Target: a band gap of 0.75 eV for Si (P6_3/mmc), within 0.03 eV. Variable: thickness of a hydrogen-capped film with (0001) faces. Method: PBE in Quantum ESPRESSO. The set of possible settings is fixed. It consists of 6.3, 9.5, 12.6 and 15.8 Å.

The search begins at 6.3 Å, with a result of 1.22 eV. A value that is too high at an end setting leaves one direction open. The search takes that direction. 9.5 Å gives 0.90 eV. The step was in the right direction. It was too small. At 15.8 Å the value is 0.67 eV. The target falls between the runs at 9.5 Å and 15.8 Å. Next: 12.6 Å, with 0.76 eV. That meets the tolerance, and the search stops after four runs.

The following table gives each run in the order it was made.

```json
[
  {"thickness (Å)": 6.3, "band gap (eV)": 1.22},
  {"thickness (Å)": 9.5, "band gap (eV)": 0.90},
  {"thickness (Å)": 15.8, "band gap (eV)": 0.67},
  {"thickness (Å)": 12.6, "band gap (eV)": 0.76}
]
```